Using LDA calculations in CP2K, one crystal at a time, we look among 11 crystals that contain lead for a volume per atom of 24.85 Å³, within 0.30 Å³. Each candidate is listed below together with its mean atomic mass, which is known beforehand.

```
candidate           mean atomic mass (u)
MgSnPb3S5 (I4mm)                   92.49
Cs2CdPbF6 (Fm-3m)                  69.94
SnPb2TeS2 (C2/m)                  120.80
LaSn2Pb (P4/mmm)                  145.88
Ge15Pb (P3m1)                      81.04
Pb2OF2 (C2/m)                      93.68
SnPbO3 (Amm2)                      74.78
HgPb5TeSe5 (P3m1)                 146.59
HgSnPb3S5 (I4mm)                  110.12
SnPb2SeS2 (I4/mmm)                112.70
Pb6SeS5 (P-3m1)                   123.54
```

Earlier results for crystals that contain lead show that those with a higher mean atomic mass mostly have a larger volume per atom, and we use this to guide the choice among the candidates.

For LaSn2Pb, our first candidate, the result is 26.89 Å³. Since the result is too high, we choose Pb6SeS5, whose mean atomic mass of 123.54 u is lower. The calculation gives 24.89 Å³. This is the crystal we were looking for, and it took two runs to find it.